Search over biaxial strain in the (0001) plane for a set minimum direct gap of Li2TaNbO6 (R-3)

At what biaxial strain in the (0001) plane does the minimum direct gap of Li2TaNbO6 (R-3) reach 2.863 eV, within 0.009 eV? To be settled by PBEsol calculations in Quantum ESPRESSO 7.5. Geometries: taken from a prior relaxation with PBE. Only 0, +1.2, +2.4 and +3.6 % can be run, and nothing else is available.

First run at 0 %: 2.924 eV.
An end setting was used first and its value is too high. Only one side is left to search, and +1.2 % comes next, with 2.869 eV.
This is close enough to 2.863 eV, so the search ends here, after two runs.